The mean nearest-neighbour distance of Ti2NbW3N6 (P3m1) depends on the pressure, and the task is to find the setting at which it equals 2.1614 Å within 0.0008 Å. All calculations use MACE-MPA-0 in MACE. For this question, the available settings are 0, 2.5, 5, 7.5 and 10 GPa. Runs at any setting in between cannot be made.

As a starting point, a run at 0 GPa yields 2.1663 Å. Pressure usually brings the atoms closer together, as is known from physics. With the current value too high, this fixes the side on which the next setting lies, and 2.5 GPa was therefore run. Its result was 2.1618 Å. With this result the target of 2.1614 Å is met within the tolerance, and the search ends.